## Searching sheets that contain selenium for a target electron affinity

Among 9 sheets that contain selenium, I search for an electron affinity of 4.73 eV within 0.05 eV, using MS2 in VASP 6.6.1 for one candidate after another. All structures come from an earlier relaxation with PBE+D3(BJ). For each candidate, the band gap is available from earlier calculations:

| candidate | form | band gap (eV) |
|---|---|---|
| BiSbTe2Se | 2 layers | 0.4 |
| SnSe2 | 4 layers | 0.8 |
| WMoSe2S2 | single layer | 1.6 |
| ZrHfSe4 | 2 layers | 0.5 |
| GeSn2Se6 | 2 layers | 0.6 |
| MoSe2 | 3 layers | 1.0 |
| ZrSe2 | 4 layers | 0.4 |
| MoSeS | 2 layers | 1.0 |
| ZnPbSe2 | 4 layers | 0.9 |

In earlier results for sheets that contain selenium, the electron affinity mostly falls as the band gap rises, so a larger band gap points to a smaller electron affinity. I picked candidates on that basis.

The first candidate is GeSn2Se6, with an electron affinity of 5.40 eV. That is too high, so I take a crystal with a larger band gap next: MoSeS, with 1.0 eV. It gives 3.75 eV. A linear estimate from the last two results points to a band gap near 0.8 eV. The closest remaining candidate is SnSe2, at 0.8 eV, which gives 5.22 eV. From a straight line through the last two points, the target should lie at a band gap of about 0.9 eV. Among the remaining crystals, ZnPbSe2 at 0.9 eV is closest. It gives 4.73 eV. This is the crystal I was looking for.